Determination of the biaxial strain in the (100) plane at which LiAgBrCl (P4/mmm) attains a prescribed density

The aim is to find the biaxial strain in the (100) plane that brings the density of LiAgBrCl (P4/mmm) to 4.31 g/cm³, within 0.01 g/cm³. This is done by a sequence of calculations with PBE in GPAW 26.7.0. The settings open to calculation are restricted to -2.4, -1.2, 0, +1.2 and +2.4 %.

The search is begun at +2.4 %, where 4.26 g/cm³ is obtained. The value obtained so far is too low. Since stretching a crystal usually lowers its density, the next run is made at 0 %, which gives 4.36 g/cm³. A straight line through the last two runs reaches the target at about +1.2 %. The nearest available setting is +1.2 %, which gives 4.31 g/cm³. Since this falls within the tolerance, the search is complete, three runs having been made.